### Searching crystals that contain bismuth for a chosen electronic permittivity

Among 10 crystals that contain bismuth, we look for an electronic permittivity of 8.72, within 0.20. Calculations with PBE+D3(BJ) in Quantum ESPRESSO 7.5 handle one candidate at a time. Previous work has computed the band gap for each candidate. The table collects these values.

```json
[
  {"candidate": "BiI3 (P-31m)", "band gap (eV)": 2.176},
  {"candidate": "BiSbI6 (R3)", "band gap (eV)": 2.128},
  {"candidate": "BiTeF (P6_3mc)", "band gap (eV)": 0.995},
  {"candidate": "BiClO (P4/nmm)", "band gap (eV)": 2.661},
  {"candidate": "BiBr3 (P-31m)", "band gap (eV)": 2.590},
  {"candidate": "BiCl3 (P-31m)", "band gap (eV)": 3.034},
  {"candidate": "BiSBr (Pnma)", "band gap (eV)": 1.865},
  {"candidate": "BiSbI3Cl3 (P3)", "band gap (eV)": 2.196},
  {"candidate": "BiAsF10 (P4/m)", "band gap (eV)": 2.241},
  {"candidate": "BiI3 (R-3)", "band gap (eV)": 2.362}
]
```

For crystals that contain bismuth, the band gap and the electronic permittivity tend to move in opposite directions. Earlier results show that a larger band gap mostly means a lower electronic permittivity. The search follows that hint.

We start with BiCl3. The calculation gives 3.96. That is too low, so the next candidate should have a smaller band gap. The choice is BiSBr, whose band gap is 1.865 eV. It gives 8.74. That result is close enough to the target of 8.72. The search ends with this crystal.